The task: find, among 10 crystals that contain sodium, one with a band gap of 0.758 eV, to within 0.100 eV. Each candidate is calculated separately with LDA (VWN) in FLEUR. The structures used here come from an earlier relaxation with r2SCAN.

The mean atomic mass is already known for each candidate. The table lists it.

```
candidate          mean atomic mass (u)
NaScF4 (R-3m)                        24
NaSn5 (P-42_1m)                     103
NaS (P6_3/mmc)                       28
NaNbO3 (R3m)                         33
NaYSe2 (R-3m)                        67
NaBiS2 (I4_1/amd)                    74
Na2LaYO4 (C2/m)                      42
K2NaRhF6 (Fm-3m)                     32
NaYSeS (Cm)                          56
NaLi3I4 (Pm-3m)                      69
```

We use a trend from earlier results. In crystals that contain sodium, the band gap is mostly smaller when the mean atomic mass is higher.

The search begins with NaS, which gives 1.063 eV.

Too high. We move to a higher mean atomic mass and pick K2NaRhF6, whose mean atomic mass is 32 u. This gives 1.834 eV.

The result for K2NaRhF6 moved away from the target. This goes against the rule of thumb. So mean atomic mass is not all that counts. The search goes on. Since the result is too high, we choose a crystal with a higher mean atomic mass. This is Na2LaYO4, at 42 u. Its result is 3.811 eV.

Na2LaYO4 breaks the rule of thumb. Its result moved away from the target. Clearly mean atomic mass is not the only factor. We go on. Since the result is too high, we choose a crystal with a higher mean atomic mass. This is NaBiS2, at 74 u. Its result is 0.776 eV.

So NaBiS2 is the answer. Its value of 0.776 eV meets the target of 0.758 eV.